Dependence of the shortest interatomic distance of RuO2 (rutile) on the pressure

This section determines the pressure that brings the shortest interatomic distance of RuO2 (rutile) to 1.897 Å, to within 0.007 Å, using PBEsol as implemented in the unnamed code. Calculations are available only at the settings -2, -1, 0, 3, 7, 15, 30, 50, 75 and 100 GPa.

The search begins at 0 GPa, where the result is 1.933 Å. It is established that pressure usually brings the atoms closer together. Since the value so far is too high, the search moved to 3 GPa, where the calculation gave 1.925 Å. The last two results, joined by a straight line, point to about 13.5 GPa. Since the nearest available setting is 15 GPa, the next run is made there. It gives 1.898 Å. That result is within the tolerance, and the search is complete after three runs.